Finding the pressure that gives GaInN2 (P4/mmm) a chosen lattice parameter a

At which pressure does the lattice parameter a of GaInN2 (P4/mmm) reach 3.13 Å, to within 0.01 Å? Calculations with PBEsol in Quantum ESPRESSO answer this. No setting other than 0, 5, 10 and 20 GPa can be run.

First run at 0 GPa: the result is 3.16 Å.

The value so far is too high. Since pressure usually shortens the lattice parameters, the next setting is 5 GPa, on the side this points to. It gives 3.13 Å. That meets the target of 3.13 Å within the tolerance, so no further runs are needed.